A screen of crystals that contain lanthanum by elastic constant C11

We look for a crystal with an elastic constant C11 of 220 GPa, allowing 8 GPa, among 12 crystals that contain lanthanum. One candidate at a time is calculated with MACE-MPA-0+D3(BJ) in MACE.

The table below lists the volume per atom of each candidate, taken from earlier calculations.

| candidate | volume per atom (Å³) |
|---|---|
| LaIO (P4/nmm) | 25.35 |
| La2Si2O7 (Fd-3m) | 11.27 |
| LaMg2TaO6 (R-3) | 12.93 |
| LaYAl2O6 (P-3m1) | 12.61 |
| LiLaSn2O6 (Fm-3m) | 13.14 |
| La2GeBr2 (R-3m) | 34.02 |
| LaTaSn2O6 (R-3) | 15.52 |
| LaNbSi2O8 (I-4m2) | 12.03 |
| LaScAlBiO6 (R3) | 12.23 |
| LaYSc2O6 (P-3m1) | 14.27 |
| KLaHfSnO6 (P4/mmm) | 13.68 |
| KLaSn2O6 (P4/mmm) | 13.57 |

Within crystals that contain lanthanum, the elastic constant C11 has mostly been lower where the volume per atom is larger, according to earlier results. This rule, limited to crystals that contain lanthanum, steers the choice of candidates.

1. The first candidate is LaMg2TaO6, with an elastic constant C11 of 272 GPa.
2. That is too high, so the next candidate has a larger volume per atom: LaTaSn2O6, with 15.52 Å³. It gives 121 GPa.
3. A straight line through the last two results puts the target at a volume per atom of about 13.82 Å³. Of the candidates left, KLaHfSnO6 comes nearest (13.68 Å³), and it gives 305 GPa.
4. Joining the last two results by a straight line, the target falls at a volume per atom of roughly 14.53 Å³. Among those left, LaYSc2O6 with 14.27 Å³ is nearest, and its result is 219 GPa.

This crystal is the one that was looked for, so the search ends here.